Target: a lattice parameter c of 3.7805 Å (tolerance 0.0010 Å) for Co3NiSi8 (Cmmm), adjusted through the share of Si replaced by Ge. Method: r2SCAN, the unnamed code. The computed settings are restricted to 0, 3.12, 6.25 and 12.5 %.

The initial calculation at 0 % yields 3.7592 Å. An end setting was used first and its value is too low. Only one side is left to search, and 3.12 % comes next, with 3.7750 Å. The previous change moved the value toward the target without reaching it. Continuing in the same direction, the run at 12.5 % gives 3.7807 Å. The deviation from the target of 3.7805 Å is within the tolerance, and the search ends after three runs. Exactly 3.7805 Å is expected at about 12.17 %, as interpolated between the runs.